Adjustment of pressure to set the volume per atom of LaAlO3 (R-3c)

At what pressure does the volume per atom of LaAlO3 (R-3c) equal 10.81 Å³ to within 0.02 Å³? This is determined by PBEsol calculations in the unnamed plane-wave code. Only the settings -2, -1, 0, 1.8, 4.2, 9, 18, 30, 45 and 60 GPa can be computed.

A first calculation at 9 GPa returns 10.35 Å³. The current result is too low, and pressure lowers the volume per atom. The search therefore moves to -2 GPa. Result: 10.91 Å³.

A straight line through the two most recent runs puts the target at roughly 0.0 GPa. The next run uses 0 GPa, the closest possible setting, and yields 10.80 Å³. The tolerance is met, and no further runs are needed. The search took three runs.